The search covers 11 single layers. Target: an electron affinity of 4.275 eV, within 0.100 eV. Each run is one revPBE+D3(BJ) calculation in VASP 6.6.1 for one candidate.

We already know the mean nearest-neighbour distance of every candidate from earlier calculations. Here they are.

\begin{tabular}{lr}
\hline
candidate & mean nearest-neighbour distance (Å) \\
\hline
BN & 1.45 \\
AlB2N3 & 1.52 \\
Sb2PICl2 & 2.66 \\
Si2CO2 & 1.72 \\
AlN & 1.80 \\
Bi2PICl2 & 2.74 \\
BiSbTeSe2 & 2.89 \\
GaSe & 2.46 \\
PbI2 & 3.24 \\
Sb2TeSe2 & 2.86 \\
Al2BN3 & 1.58 \\
\hline
\end{tabular}

Among single layers, earlier results link mean nearest-neighbour distance and electron affinity: those with a larger mean nearest-neighbour distance mostly have a larger electron affinity. This helps us pick. The search begins with BiSbTeSe2, which gives 4.433 eV. Too high. We move to a smaller mean nearest-neighbour distance and pick Sb2TeSe2, whose mean nearest-neighbour distance is 2.86 Å. This gives 4.343 eV. The result is within the tolerance of the target. We have found the crystal.